Search over thickness of a film with (100) faces for a target surface energy of MgSiN2 (Pna2_1)

The aim was to find the thickness of a film with (100) faces at which the surface energy of MgSiN2 (Pna2_1) reached 1.967 J/m², within 0.001 J/m². This was answered with PET-OMAD-S calculations in UPET. No runs were possible between or beyond the listed settings, which were 5.3, 7.9, 10.6 and 13.2 Å.

The run at 10.6 Å came first and gave 1.965 J/m².

The value was too low. With only one run, the direction was unknown, so a second run followed at 7.9 Å, giving 1.942 J/m².

The last step had gone the wrong way, so the next run was made on the other side, at 13.2 Å. It gave 1.968 J/m².

This was within the tolerance, and the search ended after three runs.

The table below records every run in the order in which it was carried out.

\begin{tabular}{lr}
\hline
thickness (Å) & surface energy (J/m²) \\
\hline
10.6 & 1.965 \\
7.9 & 1.942 \\
13.2 & 1.968 \\
\hline
\end{tabular}